## Strain along [0001] under uniaxial stress as a means of setting the density of states near the Fermi level of NbPt6Mo (P-6m2)

This page records a search for the strain along [0001] under uniaxial stress that brings the density of states near the Fermi level of NbPt6Mo (P-6m2) to 0.566 states/eV per atom (tolerance 0.004 states/eV per atom), using PBEsol as implemented in GPAW. Runs can be carried out at -2, -1, 0, +1 and +2 % and at no other settings.

The search begins at +2 %, where the result is 0.555 states/eV per atom. The value from the first run, taken at an end of the range, was too low. Since the search cannot go further in that direction, it proceeds to 0 %, where the value is 0.586 states/eV per atom. Fitting a straight line to the two most recent points suggests about +1.3 %. The closest setting that can be used is +1 %, where the result is 0.568 states/eV per atom. The value 0.568 states/eV per atom obtained at +1 % satisfies the target, so no further runs are required.